The question was at which biaxial strain in the (001) plane ZnCoTe2 (P-4m2) would have a volume per atom of 25.17 Å³, to within 0.04 Å³. Calculations with PBEsol in the unnamed code were used to answer it. For this question, the available settings were -1.5, 0, +1.5 and +3 %, and each run used one of these values.

I started at 0 %, which gave 25.48 Å³.
At this point the value was too high. From physics, stretching a crystal usually gives it more volume. Following this, −1.5 % was run next and gave 25.19 Å³.
This was within the tolerance of the target, so the search ended.